**Screening crystals that contain hafnium for a target band gap**

This search looks for a band gap of 2.4 eV, within 0.2 eV, among 12 crystals that contain hafnium. Each candidate is calculated in turn, using SCAN in VASP. The crystal structures were relaxed with PBEsol before these calculations. Candidates and their known mean atomic mass:

```
candidate   structure  mean atomic mass (u)
YHf              C2/m                133.70
Sr2HfO4        I4/mmm                 59.68
ZrHfC2          P-6m2                 73.43
HfSi        NiAs type                103.29
Zr3HfSe8           P1                 90.33
HfTiO4          P-4m2                 48.39
HfTaNb5N7          Cm                 65.86
Hf2VRu3Si3       Amm2                 88.38
SrHfO3            R3m                 62.82
SrHfTiPbO6        I-4                 61.72
HfSiO4         I4_1/a                 45.10
HfTi3O8          P2/m                 37.51
```

The choice follows a trend seen in earlier results for crystals that contain hafnium. When the mean atomic mass is higher, the band gap is mostly smaller.

1. First candidate: ZrHfC2. Result: 0.0 eV.
2. Too low. We pick a candidate with a lower mean atomic mass, HfTi3O8 (37.51 u). The result is 2.4 eV.

This is the one that was looked for. The search stops after two runs.